# Finding a crystal with a chosen minimum direct gap among crystals that contain selenium

The task is to find a crystal among 8 crystals that contain selenium whose minimum direct gap is 1.7 eV. A deviation of 0.1 eV is allowed. We calculate one candidate after another with HISS in the unnamed plane-wave code. The mean nearest-neighbour distance of each candidate was calculated earlier. The next table gives these values.

| candidate | structure | mean nearest-neighbour distance (Å) |
|---|---|---|
| Ga2Cu2Se3S | C2 | 2.34 |
| ZnAlCuSe3 | Cm | 2.39 |
| Cu2ZnSnSe4 | I-4 | 2.45 |
| Zn2SeO | P-4m2 | 2.17 |
| ZnInCuSe3 | Cm | 2.46 |
| ZnGaCuSe3 | Cm | 2.40 |
| BeSe | NiAs type | 2.44 |
| MgHg4Se5 | I-4m2 | 2.63 |

For crystals that contain selenium, earlier results link two properties. A larger mean nearest-neighbour distance mostly comes with a smaller minimum direct gap. We pick candidates with this in mind.

The first candidate is Ga2Cu2Se3S. Its minimum direct gap comes out as 2.2 eV.

Too high. We move to a larger mean nearest-neighbour distance and choose ZnGaCuSe3 (2.40 Å). The result is 1.7 eV.

The value agrees with 1.7 eV within the tolerance. So this crystal is the one we wanted.